I have 14 crystals that contain tungsten to choose from, and I want one with a formation energy of −0.3504 eV/atom within 0.0300 eV/atom. I compute the formation energy for one candidate at a time, with PBE+D3(BJ) in GPAW 26.7.0.

The following table lists the known mean atomic mass for each candidate.

| candidate | structure | mean atomic mass (u) |
|---|---|---|
| NbReWS6 | Cm | 72.8 |
| W2SeS3 | P2_1/m | 90.5 |
| VWS4 | C2/m | 60.5 |
| W3MoTe4Se4 | Pm | 122.8 |
| ReW2MoSe8 | Pm | 106.8 |
| VWTe2S2 | P3m1 | 92.4 |
| W2TeS3 | Pmn2_1 | 98.6 |
| WMoSe2S2 | P-3m1 | 83.6 |
| VW3Se3S5 | P3m1 | 83.3 |
| ReWSe4 | Cm | 114.3 |
| HfW3S8 | P-6m2 | 82.2 |
| W2MoSeS5 | Cm | 78.1 |
| WMoSe4 | P2_1/m | 99.3 |
| TiWTe2S2 | P-6m2 | 91.8 |

To choose the next candidate, I relied on earlier results for crystals that contain tungsten: in these, a higher mean atomic mass mostly comes with a higher formation energy.

1. I started with HfW3S8. Its formation energy comes out as −1.0329 eV/atom.
2. Since the result is too low, I moved to W3MoTe4Se4, whose mean atomic mass is higher at 122.8 u. The result is −0.3474 eV/atom.

This crystal is the one that matches the target of −0.3504 eV/atom, so the search is complete.